**Finding the strain along [100] under uniaxial stress at which Mn4TeSe3 (Pmm2) has the desired density**

This search concerns Mn4TeSe3 (Pmm2): which strain along [100] under uniaxial stress brings its density to 6.131 g/cm³, within 0.005 g/cm³? Each run is a calculation with PBE in GPAW. The available settings are limited to -3.6, -2.4, -1.2 and 0 %, and no runs can be made at other values.

Starting at 0 %, the result is 6.040 g/cm³. It is known that stretching a crystal usually lowers its density. With the current value too low, this points to -1.2 % as the next setting, which gives 6.068 g/cm³. A linear estimate through the two latest runs gives about -3.9 %. The run at the nearest setting, -3.6 %, yields 6.134 g/cm³. The target is 6.131 g/cm³, and this result falls within the tolerance. The search ends after three runs.